Selection from crystals of two elements by band gap

It was to be found which of 11 crystals of two elements reaches a band gap of 0.59 eV, within 0.10 eV. For this, the candidates were calculated one at a time with r2SCAN+D3(BJ), using the unnamed plane-wave code.

The mean nearest-neighbour distance of each candidate is known from earlier calculations and is listed below.

| candidate | mean nearest-neighbour distance (Å) |
|---|---|
| H4C5 (P2_1/c) | 1.12 |
| VSi2 (P6_422) | 2.46 |
| Bi2Te3 (R3m) | 3.09 |
| SrSi2 (P4_132) | 2.67 |
| InTe (R3m) | 2.81 |
| SnS2 (R-3m) | 2.57 |
| Te2C (Pnma) | 1.91 |
| Se2C (Pbcn) | 1.69 |
| BiI (rock salt) | 3.33 |
| Sb2S3 (Pnma) | 2.50 |
| HfO2 (Pca2_1) | 2.06 |

The candidates were chosen with the help of earlier results for crystals of two elements, in which a larger mean nearest-neighbour distance mostly goes together with a smaller band gap.

A value of 3.21 eV was obtained for H4C5, the first candidate. To bring the result down, HfO2 was taken next, as its mean nearest-neighbour distance of 2.06 Å is larger. It gave 4.96 eV. The rule of thumb did not hold for HfO2: its result lies further from the target. So more than the mean nearest-neighbour distance counts, and further candidates were calculated. To bring the result down, BiI was taken next, as its mean nearest-neighbour distance of 3.33 Å is larger. It gave 0.00 eV. By a linear estimate through the last two results, the target lies at a mean nearest-neighbour distance of about 3.18 Å. Among the remaining candidates, Bi2Te3 is closest, at 3.09 Å, and gave 0.59 eV. This lies within the tolerance, and the search was stopped after four runs, with this crystal as the result.